Question: which biaxial strain in the (100) plane brings the minimum direct gap of BaSr2Ti3O9 (P4/mmm) to 2.02 eV, within 0.01 eV? We use PBEsol calculations in VASP to find out. Pick the setting from this list: 0, +1, +2 and +3 %. Other values cannot be run.

First we calculate at 0 %. This gives 2.06 eV. The first run used the setting at one end of the range, and its value is too high. Only settings on one side are left. The next run uses +1 %. It gives 2.02 eV. This lies within the tolerance. The search took two runs.